Which of 10 films with (11-20) faces that contain tellurium has a work function of 4.282 eV, within 0.040 eV? The work function is calculated with PBE in GPAW 26.7.0, one candidate at a time.

The table below collects the mean nearest-neighbour distance for every candidate, as found in earlier calculations.

| candidate | crystal structure | film | mean nearest-neighbour distance (Å) |
|---|---|---|---|
| Sc2Te2Se(11-20) | P-6m2 | 6.5 Å | 2.71 |
| AlCuTe2(11-20) | R-3m | 6.0 Å | 2.73 |
| GaCuTe2(11-20) | R-3m | 6.1 Å | 2.67 |
| MnCrTe2(11-20) | R3m | 8.9 Å | 2.66 |
| Pb3Te2Se(11-20) | P-3m1 | 6.8 Å | 3.10 |
| PtTeSe(11-20) | P3m1 | 5.9 Å | 2.54 |
| Fe2TeSe(11-20) | P-6m2 | 8.0 Å | 2.53 |
| ZrTe(11-20) | NiAs type | 7.5 Å | 2.83 |
| In2Te3(11-20) | R-3m | 6.4 Å | 2.90 |
| YTe(11-20) | NiAs type | 10.6 Å | 3.02 |

Among films with (11-20) faces that contain tellurium, a larger mean nearest-neighbour distance has mostly gone with a smaller work function in earlier results. The search uses this to pick candidates.

Candidate 1 is Fe2TeSe(11-20). The calculation gives 4.877 eV.

Above the target. Next is Sc2Te2Se(11-20), with a mean nearest-neighbour distance of 2.71 Å, which is larger. The calculation gives 4.133 eV.

Through the last two results a straight line suggests a mean nearest-neighbour distance near 2.67 Å. GaCuTe2(11-20), at 2.67 Å, is the nearest of the remaining candidates and gives 4.651 eV.

After three runs, the search ends without a match. The results so far, together with the rule that guided the search, place the wanted mean nearest-neighbour distance between 2.67 Å and 2.71 Å, but none of the untried candidates falls in that range. The closest result was that of Sc2Te2Se(11-20), at 4.133 eV.